Finding the biaxial strain in the (001) plane at which Fe2NiPt5 (I4/mmm) reaches a set volume per atom

Question: at which biaxial strain in the (001) plane does the volume per atom of Fe2NiPt5 (I4/mmm) reach 14.194 Å³, within 0.030 Å³? I answer it with HISS calculations in the unnamed plane-wave code. The settings available to me are -3.6, -2.4, -1.2 and 0 %, and no others.

The first setting I try is -2.4 %. Result: 14.142 Å³. The last result is too low, and stretching a crystal usually gives it more volume. I therefore chose -1.2 % as the next setting. Result: 14.275 Å³. Between -2.4 % and -1.2 % there is no further setting to try. Their results bracket 14.194 Å³, but neither falls within the tolerance. I note -2.4 % as the closest, with 14.142 Å³, and a linear estimate of about -1.9 % for where 14.194 Å³ would be reached.